The question here is which of 10 crystals that contain beryllium has a density of 5.67 g/cm³, within 0.10 g/cm³. I calculated the density for one candidate at a time with PBE in VASP.

The candidates and their known mean atomic masses are as follows.

```
candidate   structure  mean atomic mass (u)
BeP3       Cu3Au type                 25.48
Be7Br           Fm-3m                 17.87
Zn4BeO         P4/mmm                 47.76
BeTeS4           C2/m                 44.14
ZnBeSe2         P-4m2                 58.08
Be3Ga2          Pm-3m                 33.30
Zn2BeTe3         Imm2                 87.10
Be4Se           Pm-3m                 23.00
TaBe        CsCl type                 94.98
Be3Te2Se         Cmmm                 60.20
```

Earlier results for crystals that contain beryllium show that those with a higher mean atomic mass mostly have a higher density, and I used this to guide the choice.

I began with TaBe, which gave 11.75 g/cm³.

To bring the value down, I chose Be3Ga2, whose mean atomic mass is lower at 33.30 u. Its result was 3.53 g/cm³.

From the last two results, a linear estimate pointed to a mean atomic mass of about 49.36 u. Among the remaining candidates, Zn4BeO was closest, with 47.76 u, and its result was 5.69 g/cm³.

Its value matches the target of 5.67 g/cm³ within the tolerance, so this is the crystal I was looking for.